How a crystal with a target band gap is picked out from crystals of space group Cc

Here it is shown how one of 14 crystals of space group Cc can be found with a band gap within 0.10 eV of 5.11 eV. Each calculation is made with GLLB-SC in GPAW and covers a single candidate. For the relaxation of the crystal structures, which was done before these calculations, PBEsol had been used.

The mean atomic mass of each candidate is already known and is listed in the following table.

\begin{tabular}{lr}
\hline
candidate & mean atomic mass (u) \\
\hline
Cd4SiS6 & 60.92 \\
Ga3P2N & 47.52 \\
SiO2 & 20.03 \\
HfSi2N4 & 41.53 \\
SiS2 & 30.74 \\
Ge2SiN4 & 32.77 \\
Cu2GeS3 & 49.32 \\
Al2S3 & 30.03 \\
Ga3AsP2 & 57.67 \\
Si2GeN4 & 26.40 \\
In2S3 & 65.16 \\
RbCdH2I3O & 74.57 \\
SiSe2 & 62.01 \\
GeSeS & 61.22 \\
\hline
\end{tabular}

Earlier results for crystals of space group Cc show that those with a higher mean atomic mass mostly have a smaller band gap. This is used to guide the choice of the next candidate.

A value of 4.24 eV is obtained for Ge2SiN4, the first candidate.

A lower mean atomic mass should bring the value up, so Si2GeN4 is chosen, with 26.40 u. Its result is 5.31 eV.

A linear estimate from the last two results gives a mean atomic mass of about 27.59 u for the target. Among those left, Al2S3 is nearest with 30.03 u. It gives 5.14 eV.

Since the result is close enough to the target, 5.11 eV, this crystal is taken as the answer.